## Finding a crystal with a given net spin moment per atom among films with (11-20) faces

Here the question is which of 11 films with (11-20) faces reaches a net spin moment per atom of 1.251 μB, give or take 0.020 μB. The net spin moment per atom is computed for one candidate at a time, with PBEsol in GPAW. The mean nearest-neighbour distance of each candidate is known from earlier calculations and is listed in the table below.

| candidate | crystal structure | film | mean nearest-neighbour distance (Å) |
|---|---|---|---|
| CoCu2(11-20) | CdI2 type | 3.7 Å | 2.38 |
| MnCdSeS(11-20) | R3m | 5.7 Å | 2.51 |
| CrCuSe2(11-20) | R3m | 3.7 Å | 2.35 |
| MnZnSe2(11-20) | P3m1 | 6.1 Å | 2.42 |
| Al2CoCu3(11-20) | R-3m | 3.9 Å | 2.41 |
| TiCrSe2(11-20) | P-3m1 | 3.6 Å | 2.48 |
| Fe2TeSe(11-20) | P-6m2 | 7.8 Å | 2.41 |
| CoPd(11-20) | WC type | 7.9 Å | 2.43 |
| MnHgTe2(11-20) | R3m | 9.1 Å | 2.68 |
| CrFeTeSe(11-20) | P3m1 | 3.9 Å | 2.43 |
| CrCuS2(11-20) | R3m | 5.2 Å | 2.24 |

Among films with (11-20) faces, a larger mean nearest-neighbour distance has mostly gone with a larger net spin moment per atom in earlier results. This guides which candidate to try next.

1. CrCuS2(11-20) is the first candidate. Its result is 0.750 μB.
2. The result is too low. Going to a larger mean nearest-neighbour distance leads us to MnZnSe2(11-20) (mean nearest-neighbour distance 2.42 Å), with a result of 1.250 μB.

With this result inside the tolerance, the search stops here, after two runs.